We sought the biaxial strain in its plane at which the film height of RuCl2O (single layer) reaches 3.18 Å within 0.01 Å, using PBE calculations in VASP. Calculations are available only at the following settings: -1, 0, +1 and +2 %.

The search started at 0 % with a result of 3.23 Å. The result is too high. Because one run does not reveal the trend, a further calculation at +2 % was carried out, giving 3.17 Å. With the target of 3.18 Å reproduced within the tolerance, the search is complete. The exact target of 3.18 Å corresponds, by interpolation between the runs, to about +1.67 %.